This search went through 9 films that contain magnesium to find one with an ionisation energy of 5.92 eV, within 0.03 eV, with the ionisation energy obtained for each candidate in turn from RPBE calculations in SIESTA. All structures used here had first been relaxed with PBE.

Before the search began, we collected the band gap of each candidate from earlier calculations, as shown in the table.

```
candidate,crystal structure,film,band gap (eV)
MgCdSe2(10-10),P6_3mc,7.5 Å,1.64
Mg2Cd2TeSe3(11-20),P3m1,4.4 Å,2.83
KMgAs(100),P4/nmm,4.6 Å,1.49
MgZn4Te5(11-20),R3m,6.6 Å,2.01
Mg2ZnCdS4(11-20),P3m1,10.1 Å,2.74
Mg2Zn2HgTe5(11-20),R3m,4.5 Å,2.51
Mg2ZnHgTe4(11-20),R3m,11.4 Å,1.69
Mg3Cd3Te2SeS3(10-10),P31m,13.0 Å,2.04
MgTi2O5(001),Cmcm,10.1 Å,2.16
```

Earlier results for films that contain magnesium showed that those with a larger band gap mostly had a higher ionisation energy, and this guided the choice of candidates. The search began with MgZn4Te5(11-20). Its ionisation energy was calculated as 5.25 eV. Since the value was too low, the next candidate had a larger band gap. This was MgTi2O5(001), with a band gap of 2.16 eV, and it gave 5.70 eV. That was too low, so a crystal with a larger band gap came next: Mg2Zn2HgTe5(11-20), whose band gap was 2.51 eV. It gave 5.50 eV. Mg2Zn2HgTe5(11-20) did not follow the rule of thumb, and its result ended further from the target. The band gap therefore did not fully decide the outcome, and we carried on. Because the last result was too low, Mg2ZnCdS4(11-20), with a larger band gap of 2.74 eV, was calculated next and gave 5.93 eV. This was the crystal in question, found after four runs.